The task is to find, among 11 crystals that contain silicon, one with a band gap of 6.7 eV to within 0.1 eV. I run PBEsol+D3(BJ) in GPAW for one candidate after another. The geometries come from a prior relaxation carried out with LDA. The table below lists the mean atomic mass of each candidate, which is already known.

| candidate | mean atomic mass (u) |
|---|---|
| CaZnSi2O6 (C2/c) | 25.8 |
| In2Si2O7 (C2/m) | 36.2 |
| Mg2SiGeN4 (Pc) | 25.7 |
| CaCdSi2O6 (C2/c) | 30.5 |
| CaMgSi2O6 (C2/c) | 21.7 |
| Lu2SiGe (Pmn2_1) | 112.7 |
| In2SiGeO7 (Cm) | 40.2 |
| SiO2 (Fd-3m) | 20.0 |
| SiO2 (Cc) | 20.0 |
| SiGeO4 (Pmma) | 27.5 |
| SiGeO4 (F-43m) | 27.5 |

The choice follows what earlier results show for crystals that contain silicon, namely that the band gap tends to fall as the mean atomic mass rises.

1. I start with In2SiGeO7, which gives 2.7 eV.
2. Too low, so I move to a lower mean atomic mass and pick SiO2 (Fd-3m) (20.0 u). The result is 6.7 eV.

With this crystal the search is complete after two runs.